The aim was to find the shear strain between [110] and [001] that brings the minimum direct gap of ZnS (zinc blende) to 1.902 eV, within 0.010 eV. I calculated it with LDA in CP2K. Only the settings 0, +2.25, +4.5 and +6.75 % are open to calculation here.

At 0 %, the first run gives 2.062 eV. The first run was at an extreme setting and gave a value that was too high. Only settings on one side of it remain, so I continued with +2.25 %, which gives 1.991 eV. The linear estimate from the last two runs is about +5.1 %. I used +4.5 %, the nearest setting available, and it gives 1.906 eV. This is within the tolerance, so I ended the search here.